At which pressure does ZrTiPb2O6 (Fm-3m) reach a density of 8.305 g/cm³, to within 0.020 g/cm³? This is settled by PBE calculations run in ABINIT. We can run at 0, 2.5, 5 and 7.5 GPa, with nothing in between.

A first run is made at 2.5 GPa and gives 8.097 g/cm³. With the value too low and the fact that pressure raises the density, 5 GPa is the next setting to run. It yields 8.210 g/cm³. From the last two runs, a linear estimate gives roughly 7.1 GPa. The closest setting that can be run is 7.5 GPa, and it yields 8.317 g/cm³. This meets the tolerance. Search finished.